# Matching a required longitudinal speed of sound within crystals that contain zirconium

Out of 17 crystals that contain zirconium, I want one whose longitudinal speed of sound comes to 7.22 km/s within 0.20 km/s. The calculations use PET-MAD-S 1.6 in UPET, and I do them for one candidate at a time. The candidates and their mean nearest-neighbour distances, taken from earlier calculations, are listed below.

```
candidate          mean nearest-neighbour distance (Å)
Zr3NbB8 (P6/mmm)                                  2.05
Zr2TaSi3C6 (P3m1)                                 1.98
ZrWSe4 (Pc)                                       2.58
ZrTa4C5 (R-3m)                                    2.24
ZrMo3N4 (P-6m2)                                   2.20
Zr2RuC (P6_3/mmc)                                 2.44
Zr3HfCN3 (R3m)                                    2.28
SrZrSb2 (R-3m)                                    3.05
ZrAg (R-3m)                                       3.04
Zr4GeAs7 (Pm)                                     2.73
ZrTaN2 (C2/m)                                     2.22
ZrHf3Nb2N6 (P3m1)                                 2.23
Zr3HfSi4C8 (Cm)                                   1.96
ZrTaNb2N4 (P3m1)                                  2.21
ZrSiN2 (P4/mmm)                                   2.23
ZrTi3Si4Ge4 (C2)                                  2.57
ZrMo3N4 (P2/m)                                    2.19
```

Earlier results for crystals that contain zirconium show that those with a larger mean nearest-neighbour distance mostly have a lower longitudinal speed of sound. This relation guides the choice among the candidates. For Zr3NbB8, the first candidate, I get 8.44 km/s. That is too high, so the next candidate should have a larger mean nearest-neighbour distance. I chose Zr3HfCN3, whose mean nearest-neighbour distance is 2.28 Å. It gives 6.80 km/s. Linear estimate from the last two results: a mean nearest-neighbour distance of about 2.22 Å. Nearest remaining candidate: ZrTaN2, with 2.22 Å. Result: 6.57 km/s. The result for ZrTaN2 moved away from the target, against the rule of thumb, so mean nearest-neighbour distance is not the only factor. I continue the search. Since the result is below the target, I picked a crystal with a smaller mean nearest-neighbour distance: ZrMo3N4 (P2/m), at 2.19 Å. It gives 7.70 km/s. Since the result is above the target, I picked a crystal with a larger mean nearest-neighbour distance: ZrTaNb2N4, at 2.21 Å. It gives 7.29 km/s. That is within tolerance of the target, so this is the crystal the search was for.